The task is to find the pressure that brings the lattice parameter c of BaCa2Ti3O9 (Cmmm) to 3.8489 Å within 0.0020 Å. I use rigid-ion Morse in LAMMPS for each run. Only the following settings can be computed: 0, 1.5, 3, 4.5 and 6 GPa.

The first run, at 4.5 GPa, gives 3.8599 Å. So far the value is too high. From physics, pressure usually shortens the lattice parameters. I therefore continue with 6 GPa, and the result is 3.8500 Å. This is within the tolerance, so the search ends here after two runs.